This experiment searches 10 crystals that contain carbon for a minimum direct gap of 1.566 eV, allowing 0.100 eV either way. Each candidate is calculated separately with LAK, using VASP 6.6.1. Earlier calculations give the volume per atom for every candidate, as the following table shows.

```
candidate	volume per atom (Å³)
SiC3 (P3m1)	8.183
Si7C (P-4m2)	17.632
HfSiC2 (P3m1)	13.318
Si2GeC3 (P3m1)	11.393
SiC (R-3m)	11.062
Li2PtC2 (P-3m1)	13.969
SnC (P3m1)	16.556
B4C (R-3m)	7.458
Rb2PtC2 (P-3m1)	26.776
GeSiC2 (R3m)	11.399
```

Among crystals that contain carbon, a larger volume per atom has mostly gone together with a smaller minimum direct gap in earlier results. The search uses this as a guide.

The first candidate is SiC3, with a minimum direct gap of 3.964 eV. Because the last result exceeds the target, Si7C is taken next for its larger volume per atom of 17.632 Å³. Its result is 0.270 eV. Joining the last two results by a straight line gives a volume per atom of roughly 14.317 Å³ for the target. The nearest candidate left is Li2PtC2 (13.969 Å³), and it gives 0.450 eV. The value is too low, so the search turns to a smaller volume per atom: SiC, at 11.062 Å³, gives 2.574 eV. From the last two points, a straight line suggests a volume per atom of about 12.442 Å³. Among those left, HfSiC2 is closest at 13.318 Å³. Its result is 1.515 eV. The deviation is within the tolerance. The crystal sought has therefore been found after five runs.